To locate the biaxial strain in the (001) plane that brings the mean nearest-neighbour distance of Ge2SiN4 (Imma) to 1.8828 Å (tolerance 0.0010 Å), we carried out a series of SevenNet-0+D3(BJ) calculations with SevenNet. Calculations are available only at the following settings: -3, -2, -1 and 0 %.

We began at 0 %, which yields 1.9041 Å. It is known that stretching a crystal usually moves its atoms apart. As the value so far was too high, the search moved to -1 %, where the result was 1.8985 Å. A straight line through the last two runs reaches the target at about -3.8 %. The nearest available setting, -3 %, gives 1.8822 Å. With the target of 1.8828 Å reproduced within the tolerance, the search is complete.

For reference, all calculations are collected below in the sequence in which they were carried out.

| strain (%) | mean nearest-neighbour distance (Å) |
|---|---|
| 0 | 1.9041 |
| -1 | 1.8985 |
| -3 | 1.8822 |